The task is to find the biaxial strain in the (001) plane at which Al2GeSe (I-42d) has a volume per atom of 23.429 Å³, to within 0.030 Å³. The calculations use r2SCAN in VASP. The data set covers the settings -2.4, -1.6, -0.8 and 0 % and no others.

The first run, at 0 %, gives 23.644 Å³. Because stretching a crystal usually gives it more volume, a result that is too high tells us which side to search on. The next run uses −1.6 % and gives 23.219 Å³. The last two results, joined by a straight line, reach the target at about −0.81 %. Taking the nearest available setting, −0.8 %, gives 23.433 Å³. This is close enough to 23.429 Å³ to stop, after three runs in total.

The table below lists every run described above, in the order in which it was carried out.

| strain (%) | volume per atom (Å³) |
|---|---|
| 0 | 23.644 |
| −1.6 | 23.219 |
| −0.8 | 23.433 |